SiGe (zinc blende): setting the mean nearest-neighbour distance by way of the share of Si replaced by Ta

The question here is at which share of Si replaced by Ta the mean nearest-neighbour distance of SiGe (zinc blende) reaches 2.462 Å, within 0.003 Å, and we answer it with r2SCAN calculations in GPAW. We're limited here, because the only settings available for a run are 0, 25, 50, 75 and 100 %.

We start at 50 %, which gives 2.455 Å. We're too low, and we need a second point to see the trend, so we run at 75 %. The result is 2.462 Å. That is close enough, and with two runs made the search is finished.